The target is a minimum direct gap of 5.629 eV for Al2O3 (Pna2_1), within 0.030 eV, and the setting to find is the biaxial strain in the (001) plane. The runs used r2SCAN in the unnamed plane-wave code. The setup allows runs at -2, -1, 0, +1 and +2 % and at no other settings.

I started at 0 %, which gives 5.993 eV. Too high. One point does not tell which way to move, so the next run is at -1 % and gives 6.113 eV. A linear estimate through the last two runs gives about +3.0 %. +2 % is the nearest setting there, with 5.610 eV. That is close enough to 5.629 eV, so no further runs are needed.